I need the biaxial strain in the (0001) plane at which Co2PtRuSi8 (R3m) has a density of 6.309 g/cm³, with a tolerance of 0.009 g/cm³. To find it I ran PBE calculations in VASP at several settings. Runs are available only at -3, -2, -1 and 0 %.

A first calculation at 0 % yields 6.210 g/cm³. The value so far is too low. Since stretching a crystal usually lowers its density, I moved to −2 %, which gave 6.280 g/cm³. A linear estimate from the last two points puts the target near −2.8 %. I ran the closest setting, −3 %, and got 6.326 g/cm³. I have to report that none of the settings fits. −3 % and −2 % are neighbours and bracket 6.309 g/cm³, but both are outside tolerance. Of the two, −3 % is closer at 6.326 g/cm³. A linear estimate between them gives about −2.6 %.

The table below lists every run described above, in the order I made them.

| strain (%) | density (g/cm³) |
|---|---|
| 0 | 6.210 |
| −2 | 6.280 |
| −3 | 6.326 |